A survey of films that contain germanium for a chosen surface energy

Which of 13 films that contain germanium has a surface energy of 2.73 J/m², within 0.09 J/m²? The surface energy is determined for one candidate at a time with Quantum ESPRESSO using LDA.

As a starting point, the mean nearest-neighbour distance of every candidate is available from earlier calculations, and these values are given in the following table.

| candidate | crystal structure | film | mean nearest-neighbour distance (Å) |
|---|---|---|---|
| LaAlGe(110) | I4_1md | 4.5 Å | 2.6477 |
| MnCrGe2(110) | Heusler | 6.2 Å | 2.4776 |
| BaZrGe2(100) | Pmn2_1 | 7.8 Å | 2.7446 |
| SiGeO4(100) | Pmn2_1 | 5.5 Å | 1.7001 |
| TiNiGe(100) | Pnma | 12.2 Å | 2.3479 |
| Pt2SiGe(100) | Pmn2_1 | 7.2 Å | 2.3866 |
| GePb(11-20) | R-3m | 6.9 Å | 2.7369 |
| Si2Ge2SnC(11-20) | P3m1 | 7.5 Å | 2.1503 |
| MnGe(001) | P2_13 | 6.9 Å | 2.3686 |
| Si2GeN4(010) | P2_1/m | 5.9 Å | 1.6790 |
| CaZnBeGe2(100) | P4/nmm | 4.0 Å | 2.4444 |
| Zn2GeS4(101) | I-42m | 14.0 Å | 2.2198 |
| Pd2Ge(10-10) | P-62m | 17.3 Å | 2.4744 |

Earlier results for films that contain germanium point to a common trend: where the mean nearest-neighbour distance is larger, the surface energy is mostly lower. This relation guided the choice of candidates.

The first candidate is MnGe(001), whose surface energy comes out as 1.91 J/m². The value lies below the target, which points to a candidate whose mean nearest-neighbour distance is smaller. For Zn2GeS4(101), with 2.2198 Å, the result is 0.50 J/m². That Zn2GeS4(101) moves the result away from the target shows the limits of the rule of thumb, since the mean nearest-neighbour distance is not all that counts. Because the last value is too low, SiGeO4(100) is chosen next for its smaller mean nearest-neighbour distance of 1.7001 Å, yielding 1.52 J/m². As the result falls short of the target, the search turns to a crystal with a smaller mean nearest-neighbour distance, namely Si2GeN4(010) (1.6790 Å), and obtains 2.76 J/m². The crystal thus satisfies the requirement, and the search concluded after four runs.